### A search among crystals that contain indium for a given mean nearest-neighbour distance

To identify which of 9 crystals that contain indium has a mean nearest-neighbour distance of 2.91 Å, within 0.04 Å, candidates are calculated singly with vdW-DF-cx in SIESTA.

The mean atomic mass of each candidate is already known and is listed below.

| candidate | mean atomic mass (u) |
|---|---|
| ScAl2InO6 (R3) | 31 |
| AlInSbN (R3m) | 69 |
| BaInH3 (cubic perovskite) | 51 |
| MgIn2Se4 (R-3m) | 81 |
| InSbTe3 (C2/m) | 124 |
| InAu2Sb (P-6m2) | 158 |
| AlGaIn2O6 (R3) | 42 |
| In2Bi (antifluorite) | 146 |
| GaInCu2O4 (P-3m1) | 47 |

Among crystals that contain indium, those with a higher mean atomic mass have mostly had a larger mean nearest-neighbour distance in earlier results, and the search uses this as a guide.

Candidate 1 is AlInSbN, and the result is 2.17 Å. Too low. Moving to a higher mean atomic mass, the next candidate is In2Bi (146 u), with a result of 3.23 Å. From a straight line through the last two results, the target corresponds to a mean atomic mass of about 123 u. The nearest candidate left is InSbTe3, with 124 u. It gives 2.99 Å. Too high. Moving to a lower mean atomic mass, the next candidate is MgIn2Se4 (81 u), with a result of 2.60 Å. Outcome of the screening: no match. Expected range of mean atomic mass, from the results and the search rule: 81 u to 124 u. Untried candidates in that range: none. Closest computed value: 2.99 Å, for InSbTe3.